A target band gap among films that contain nitrogen

Among 13 films that contain nitrogen, which reaches a band gap of 0.896 eV to within 0.080 eV? Calculations with Quantum ESPRESSO at the PBEsol level, one crystal at a time, decide it. Below are the mean nearest-neighbour distances of the candidates, as found in earlier calculations.

```
candidate,crystal structure,film,mean nearest-neighbour distance (Å)
Y2ScInN4(110),P4mm,4.7 Å,2.22
ScGaN2(100),Pmn2_1,8.3 Å,1.94
Sc4InN5(010),Immm,9.0 Å,2.20
Ti3MoCN(010),Imm2,4.2 Å,2.03
Sc2AlGaN4(110),P4/mmm,8.7 Å,2.07
Al3InN4(010),Cm,8.0 Å,1.88
In4AsP2N(11-20),R3m,6.1 Å,2.38
TaNbN2(11-20),P-6m2,8.9 Å,2.10
Ga2AsN(11-20),P3m1,5.4 Å,2.04
Ga3InN4(010),Cm,6.5 Å,1.91
HfTiNbN3(010),Imm2,8.7 Å,2.13
Sc4GaN5(110),C2/m,5.9 Å,1.99
Sc2AlGa3N6(10-10),P31m,14.8 Å,1.93
```

Following earlier results for films that contain nitrogen, in which a larger mean nearest-neighbour distance mostly came with a smaller band gap, the choice is made accordingly.

The first candidate is ScGaN2(100), with a band gap of 2.293 eV.

Too high. Next is Y2ScInN4(110), with the larger mean nearest-neighbour distance of 2.22 Å, giving 0.873 eV.

The target, 0.896 eV, is met within tolerance, so the search ends with this crystal after two runs.